Which pressure brings the volume per atom of TaNb2GeO8 (Pmm2) to 10.36 Å³, give or take 0.03 Å³? The calculations below, done with PBEsol in VASP, settle it. Runs were only possible at 0, 2, 4 and 8 GPa, so the answer is limited to those points.

A first run at 4 GPa yields 10.20 Å³.

Given that pressure lowers the volume per atom and that the result is too low, 0 GPa is next. That run returned 10.50 Å³.

The last two results, joined by a straight line, hit the target at roughly 1.9 GPa. So next is 2 GPa, giving 10.35 Å³.

That is within tolerance of the target, so the search stops here.